Finding the biaxial strain in the (0001) plane that gives K3Sb2Cl9 (P321) the wanted band gap

Let's find, for K3Sb2Cl9 (P321), the biaxial strain in the (0001) plane at which the band gap is 2.562 eV, allowing 0.010 eV either way. The calculations are done with r2SCAN in VASP. Our options for the calculation are -3, -1.5, 0, +1.5 and +3 %. Any answer has to be one of these.

First we try 0 %, which gives 2.678 eV. Higher than we want. A single run can't show the direction, so we take +3 % next and get 2.814 eV. If the change were linear, the target would be at about -2.6 %. Nearest to that is -3 %, and the run there gives 2.568 eV. Close enough to 2.562 eV, and the search ends after three runs.